Among 10 cadmium-doped crystals, one with a change in volume per atom of 5.166 % (tolerance 0.200 %) is sought. Candidates are calculated one after the other with PBE in VASP.

The following table lists the distance to the site's neighbours of each candidate, taken from earlier calculations.

```
candidate,crystal structure,defect,mean distance to neighbours (Å)
ScAl2InO6,R3,"Cd-doped, cell of 40 atoms",2.24
Mg5Ge,R32,"Cd-doped, cell of 24 atoms",3.15
Ba2AgSb,Heusler,"Cd-doped, cell of 32 atoms",3.70
YAlO3,R-3c,"Cd-doped, cell of 40 atoms",2.18
ZnS,R3m,"Cd-doped, cell of 36 atoms",2.53
GaTe,NiAs type,"Cd-doped, cell of 36 atoms",3.03
Pt,fcc,"Cd-doped, cell of 27 atoms",2.82
Sc2GaIn3N6,P4mm,"Cd-doped, cell of 48 atoms",2.43
GaInAsP,Pmm2,"Cd-doped, cell of 32 atoms",2.59
Zn2TeSe,R3m,"Cd-doped, cell of 28 atoms",2.75
```

For cadmium-doped crystals, previous results indicate that the change in volume per atom is mostly smaller where the distance to the site's neighbours is larger. This trend is used to choose candidates.

For Cd-doped Pt, the first crystal calculated, the result is 0.722 %. That is below the target, so we choose Cd-doped YAlO3, whose distance to the site's neighbours of 2.18 Å is smaller. It gives 5.134 %. This crystal is the one sought, and the search ends with two runs in total.